We want the pressure at which ZnO (wurtzite) has an elastic constant C11 of 209.1 GPa, to within 1.0 GPa. The runs below use PBEsol in Quantum ESPRESSO. Only the settings 0, 2, 4, 6 and 8 GPa can be used here, so any value in between has to be judged from these runs.

Run 1 is at 0 GPa and yields 203.1 GPa. We began at the edge of the range of settings, and the value fell short. The search can only continue on the remaining side, and the next candidate is 4 GPa, giving 215.4 GPa. A straight line through the last two runs reaches the target at about 2.0 GPa. The nearest available setting is 2 GPa, which gives 209.3 GPa. That result is close enough to the target, and the search ends.